Finding a crystal with a chosen surface energy among films that contain tin

There are 9 films that contain tin to choose from. We look for one with a surface energy of 2.42 J/m², within 0.02 J/m². The surface energy is calculated with PBE+D3(BJ) in CP2K, one candidate at a time.

We start from known values. The table shows the mean nearest-neighbour distance of each candidate, taken from earlier calculations.

| candidate | crystal structure | film | mean nearest-neighbour distance (Å) |
|---|---|---|---|
| Mg2Sn(111) | antifluorite | 3.9 Å | 2.86 |
| Sn4As3(10-11) | R-3m | 3.5 Å | 2.71 |
| CdSnS2(110) | P4/mmm | 11.1 Å | 2.68 |
| GeSnPbC(11-20) | R3m | 4.1 Å | 2.29 |
| CuSn4(010) | Ccce | 6.0 Å | 2.75 |
| BaSn3(0001) | P6_3/mmc | 5.4 Å | 3.27 |
| CuSn(10-10) | NiAs type | 3.6 Å | 2.58 |
| SnO2(10-10) | P3_121 | 7.6 Å | 2.00 |
| GeSnO4(001) | P-42_1m | 12.2 Å | 1.96 |

For films that contain tin, earlier results link two properties. A larger mean nearest-neighbour distance mostly comes with a lower surface energy. We pick candidates with this in mind.

Mg2Sn(111) is calculated first. Its surface energy is 0.70 J/m². The result is below the target. The next candidate should have a smaller mean nearest-neighbour distance. We take GeSnO4(001), whose mean nearest-neighbour distance is 1.96 Å. It gives 2.41 J/m². This crystal meets the tolerance. The search ends after two runs.